## Crystals that contain tin: selection by band gap

The aim is to find which of 10 crystals that contain tin has a band gap of 2.848 eV, within 0.100 eV. The band gap is calculated with LDA in SIESTA 5.4.2, one candidate at a time. The atomic positions and cell shapes were optimized in advance with another method, r2SCAN.

The table lists each candidate together with its mean atomic mass, which is already known.

| candidate | structure | mean atomic mass (u) |
|---|---|---|
| HfCuSn | P6_3mc | 120.2 |
| Ba2TiSnO6 | Fm-3m | 53.7 |
| Au3Pd3Sn2 | Pmm2 | 143.4 |
| Hf2SnC | P6_3/mmc | 121.9 |
| MgSn2PbTe4 | Imma | 122.4 |
| Ag2AuSn3 | P6_3/mmc | 128.1 |
| Ca2ZrSnO6 | Fm-3m | 38.6 |
| Zn2SnF6 | P-62m | 40.4 |
| Zn5SnTe6 | P3m1 | 100.9 |
| SiGeSn2O8 | Immm | 38.8 |

In earlier results for crystals that contain tin, those with a higher mean atomic mass mostly had a smaller band gap. The search relies on this trend when choosing candidates. For the first candidate, HfCuSn, the calculated band gap is 0.000 eV. Since the result is below the target, a crystal with a lower mean atomic mass is chosen next. This is Ca2ZrSnO6, whose mean atomic mass is 38.6 u, and its result is 3.642 eV. The last two results, joined by a straight line, indicate a mean atomic mass of about 56.4 u. The next candidate is therefore Ba2TiSnO6, whose mean atomic mass of 53.7 u is closest, and the calculation gives 2.724 eV. A linear estimate from the last two results suggests a mean atomic mass of roughly 51.7 u. The closest remaining candidate is Zn2SnF6 (40.4 u), which yields 2.842 eV. This crystal meets the target of 2.848 eV within the tolerance, and the search ends after four runs.